## Selection from crystals that contain platinum by shear modulus

Among 12 crystals that contain platinum, one with a shear modulus of 56.0 GPa, within 3.0 GPa, was to be found. Candidates were calculated one at a time with PET-OMat-S in UPET 0.3.1. From earlier calculations, the following values of volume per atom are available for the candidates:

| candidate | volume per atom (Å³) |
|---|---|
| Ca2ZnPt (Amm2) | 24.8 |
| NiPtSiGe (Pmc2_1) | 14.5 |
| Fe2Ni9Pt (Cmmm) | 11.4 |
| Zn3PtTeSe3 (P4/mmm) | 20.1 |
| PtSn2 (fluorite) | 23.4 |
| AgPtMo2 (Pmm2) | 15.8 |
| FeNiPdPt (Cmmm) | 13.6 |
| Al5Cu4Pt (C2/m) | 14.4 |
| MnFe4Co3Pt2 (Pm) | 12.7 |
| FeCo4Pt3 (I4/mmm) | 13.0 |
| HfNiPt2Si4 (Pm) | 15.5 |
| Mn2Zn4FePt (Pmmm) | 13.8 |

Earlier results for crystals that contain platinum show that those with a larger volume per atom mostly have a lower shear modulus, and this was used to guide the choice of candidates. First, FeNiPdPt was calculated, with a result of 63.6 GPa. The result exceeded the target, and NiPtSiGe, whose volume per atom was 14.5 Å³, was chosen for its larger volume per atom. It gave 57.4 GPa. With this value the target of 56.0 GPa is reached within the tolerance, and this crystal was taken as the answer after two runs.